For TaVTe8 (P422), I need the share of Te replaced by Se that brings the lattice parameter a to 5.917 Å, within 0.030 Å. The runs use PBE in VASP. My choice is limited to 0, 37.5, 50, 87.5 and 100 %.

At 50 % the result is 6.269 Å.

Too high, direction unknown. I try 87.5 % and get 6.013 Å.

The last step went the right way, only not far enough. At 100 % the result is 5.927 Å.

This is close enough to 5.917 Å. The search ends after three runs.